### Finding the pressure that gives ScAlO3 (R-3c) the wanted change in volume per atom

At which pressure does ScAlO3 (R-3c) have a change in volume per atom of −6.50 %? We accept a deviation of 0.30 %. The calculations use rigid-ion Morse in LAMMPS 22 Jul 2025. Only the settings 5, 10, 15 and 20 GPa can be used for the runs.

At 5 GPa, the first run gives −2.40 %. Our first run took an end setting. The value came out too high. So we can only move in one direction. We try 15 GPa and get −6.36 %. This lies within the tolerance. The search took two runs.